The task is to find the thickness of a film with (001) faces that brings the minimum direct gap of CsCl (rock salt) to 4.441 eV, within 0.020 eV, using PBE in Quantum ESPRESSO. These calculations start from structures relaxed earlier with another method, namely PBEsol. Our options for the calculation are 3.5, 6.9, 10.4 and 13.8 Å. Any answer has to be one of these.

First we try 13.8 Å, which gives 4.762 eV. Look at where we started: an end of the range, and the value was already too high. Only one direction is left, so we go to 10.4 Å, which gives 4.745 eV. We moved toward the target but fell short. Continuing in the same direction to 6.9 Å gives 4.711 eV. Since the step was in the right direction but too small, 3.5 Å is next, and it gives 4.433 eV. Close enough to 4.441 eV, and the search ends after four runs.